The question is which of 14 crystals that contain tantalum has a volume per atom of 13.4 Å³, within 0.5 Å³. The volume per atom is calculated for one candidate at a time with r2SCAN+rVV10 in the unnamed code.

The table gives the known mean atomic mass for every candidate.

| candidate | mean atomic mass (u) |
|---|---|
| Sr3TaNb2O9 (P-3m1) | 51.57 |
| TaNbPdSe6 (Cm) | 94.90 |
| Ba2TaBiO6 (R-3) | 76.06 |
| TaB2 (P6_3/mmc) | 67.52 |
| Sr4TaNbAl2O12 (I4/mmm) | 43.51 |
| TaW (Cmmm) | 182.39 |
| TaS2 (P6_3/mmc) | 81.69 |
| TaSn2SeS5 (Cm) | 73.07 |
| TaPdSi (P-62m) | 105.15 |
| TaCo2Ru (P4/mmm) | 99.97 |
| TaSi2C3 (P3m1) | 45.53 |
| Ti3TaMn4 (Fmmm) | 68.04 |
| TiTaC2 (Pmmn) | 63.21 |
| TaW3Te4Se4 (P3m1) | 129.90 |

Earlier results for crystals that contain tantalum show a trend. Those with a higher mean atomic mass mostly have a larger volume per atom. This guides the choice of candidate.

Candidate one is TaB2. The calculated value is 9.7 Å³.

This is below the target. The next candidate should have a higher mean atomic mass. The choice is TaNbPdSe6 (94.90 u), which gives 22.2 Å³.

The linear estimate from the last two results is a mean atomic mass of roughly 75.62 u. Ba2TaBiO6, with 76.06 u, is the closest of those left, and its result is 15.6 Å³.

The last two results, joined by a straight line, suggest a mean atomic mass of about 69.78 u. Among those left, Ti3TaMn4 (68.04 u) is closest, and it gives 13.2 Å³.

With this result the search is complete after four runs. This crystal is the answer.